Finding the pressure that gives HfW3Mo2N6 (P-3m1) a target density

For HfW3Mo2N6 (P-3m1) we ask which pressure gives a density of 13.890 g/cm³ within 0.030 g/cm³. The answer comes from a series of PBEsol calculations carried out in GPAW 26.7.0. Our choice is restricted to 0, 4, 8 and 16 GPa, because these are the only settings at which a run can be done.

Our first calculation is at 8 GPa. It gives 14.033 g/cm³. At this point the value is too high. Recall that pressure raises the density. Following this, we move to 4 GPa, which gives 13.891 g/cm³. This is close enough to 13.890 g/cm³, so the search is complete after two runs.